We wanted to find the biaxial strain in the (111) plane at which the density of BaSrTi2O6 (Fm-3m) came to 5.75 g/cm³, within 0.02 g/cm³, and answered this with rigid-ion Morse calculations in LAMMPS 22 Jul 2025. The available settings were -3, -2, -1 and 0 %, and no calculations were made between or beyond them.

A first run was made at 0 %. It gave 5.55 g/cm³.

Given a value that was too low, and given that stretching a crystal usually lowers its density, the search moved to −2 %. The calculation returned 5.72 g/cm³.

The last step went the right way but not far enough, so the next run was made further on, at −3 %. It gave 5.81 g/cm³.

We found that the target of 5.75 g/cm³ fell between the results for −3 % and −2 %, which were adjacent settings. Neither was within the tolerance. The best available setting was therefore −2 %, with 5.72 g/cm³, and a straight line between the two results suggested about −2.3 %.

The following table summarises the runs in the order in which they were done.

```
strain (%)  density (g/cm³)
0                      5.55
−2                     5.72
−3                     5.81
```